Here we search for the pressure at which the change in volume per atom of Ca2ZrSnO6 (P4/mmm) equals -3.8 % to within 0.2 %, using rigid-ion Morse in LAMMPS 22 Jul 2025. The workflow supports runs at 2.5, 5, 7.5 and 10 GPa and at no other settings.

Our first run is at 5 GPa and gives -2.7 %. That is too high, and one run does not tell us which way to go, so we try a second run at 7.5 GPa. It gives -3.9 %. That falls within the tolerance, which finishes the search after two runs.